The aim here is to find, among 13 crystals of space group I-42m, one with a band gap of 3.952 eV to within 0.200 eV. Each candidate is calculated in turn using r2SCAN in the unnamed plane-wave code. From earlier calculations, we have the following values of formation energy for the candidates.

| candidate | formation energy (eV/atom) |
|---|---|
| Zr3TiO8 | −3.6290 |
| Ag3PS4 | −0.2718 |
| Cu2AgAsSe4 | −0.1698 |
| Hf3TiO8 | −3.6492 |
| MgCd3S4 | −1.0353 |
| Zn2AlAuTe4 | −0.4563 |
| LaYGa2O6 | −2.9291 |
| Ag2HgSiTe4 | −0.1359 |
| Cu2HgSnTe4 | −0.1905 |
| Cu2HgSiTe4 | −0.1504 |
| TiCu2HgTe4 | −0.3129 |
| Cu2HgGeTe4 | −0.1477 |
| GaTlCu2S4 | −0.5283 |

Among crystals of space group I-42m, earlier results indicate that the formation energy and the band gap tend to move in opposite directions. This is used to guide the choice.

1. Starting with Cu2AgAsSe4, the calculation gives 0.000 eV.
2. The value falls short, so we move to Zr3TiO8, with a lower formation energy of −3.6290 eV/atom, and obtain 3.880 eV.

This is the crystal we were looking for, so the search stops here.